## Biaxial strain in its plane and the mean nearest-neighbour distance of NbW2S6 (single layer)

The task is to find the biaxial strain in its plane that brings the mean nearest-neighbour distance of NbW2S6 (single layer) to 2.4268 Å. A deviation of up to 0.0010 Å is accepted. We use MACE-MPA-0 in MACE. Only the settings -2, -1, 0, +1 and +2 % are available for runs.

At +2 %, the first run yields 2.4380 Å. The current result is too high. Because stretching a crystal usually moves its atoms apart, the search turned to 0 %, which gave 2.4265 Å. The search ends here. The setting 0 % gives 2.4265 Å, which meets the target.